At which strain along [0001] under uniaxial stress does the volume per atom of SiC (P6_3mc) reach 10.31 Å³, within 0.01 Å³? This is answered by calculations with PET-OMat-S in UPET. For this question, the available settings are -2.4, -1.6, -0.8 and 0 % only.

At −2.4 %, the starting point, the result is 10.29 Å³. The current value is too low, and stretching a crystal usually gives it more volume. Accordingly, −0.8 % is chosen next. It gives 10.42 Å³. The results at −2.4 % and −0.8 % bracket the target. A run at −1.6 %, between them, gives 10.35 Å³. Neither −2.4 % nor −1.6 % gives a result within the tolerance, although these neighbouring settings bracket the target of 10.31 Å³. Of the two, −2.4 % is closer, with 10.29 Å³. Interpolating linearly between them gives about −2.13 % for the target.